The task is to find, among 15 crystals that contain zirconium, one with a density of states near the Fermi level of 0.71 states/eV per atom ± 0.02 states/eV per atom. Candidates are calculated one after another with optB86b-vdW in VASP. The geometries come from a prior relaxation with r2SCAN, a method other than the one used for the properties. The mean atomic mass of each candidate is already known and is listed below.

```json
[
  {"candidate": "ZrHfTi2Si4 (Pmmm)", "mean atomic mass (u)": 59.72},
  {"candidate": "ZrHfN (Cmmm)", "mean atomic mass (u)": 94.57},
  {"candidate": "ZrAu2 (I4/mmm)", "mean atomic mass (u)": 161.72},
  {"candidate": "Zr2Sb (I4/mmm)", "mean atomic mass (u)": 101.40},
  {"candidate": "ZrTiNb2N4 (R3m)", "mean atomic mass (u)": 47.62},
  {"candidate": "Zr3Al (P6_3/mmc)", "mean atomic mass (u)": 75.16},
  {"candidate": "ZrO (P-62m)", "mean atomic mass (u)": 53.61},
  {"candidate": "ZrCoBC (P4/nmm)", "mean atomic mass (u)": 43.24},
  {"candidate": "ZrN (rock salt)", "mean atomic mass (u)": 52.62},
  {"candidate": "ZrNiSi2 (Pmn2_1)", "mean atomic mass (u)": 51.52},
  {"candidate": "ZrRu3N4 (Cmmm)", "mean atomic mass (u)": 56.31},
  {"candidate": "Zr3O (P6_322)", "mean atomic mass (u)": 72.42},
  {"candidate": "Zr2HfNb2N5 (R3m)", "mean atomic mass (u)": 61.68},
  {"candidate": "Zr3TiSi4 (Pm)", "mean atomic mass (u)": 54.23},
  {"candidate": "Zr2NbCN2 (I4mm)", "mean atomic mass (u)": 52.56}
]
```

For crystals that contain zirconium, earlier results suggest that the mean atomic mass and the density of states near the Fermi level mostly rise together. Candidates with a higher mean atomic mass are therefore expected to have a higher density of states near the Fermi level.

We start with ZrTiNb2N4. Its density of states near the Fermi level comes out as 0.41 states/eV per atom. The result lies below the target, which points to a higher mean atomic mass. The next candidate is Zr3Al, with 75.16 u, and it gives 0.84 states/eV per atom. A straight line through the last two results puts the target at a mean atomic mass of about 66.83 u. Of the remaining candidates, Zr2HfNb2N5 comes nearest (61.68 u), and it gives 0.36 states/eV per atom. Joining the last two results by a straight line gives a mean atomic mass of roughly 71.51 u for the target. The nearest candidate left is Zr3O (72.42 u), and it gives 0.72 states/eV per atom. The search stops at Zr3O, whose value of 0.72 states/eV per atom is close enough to 0.71 states/eV per atom. It took four runs.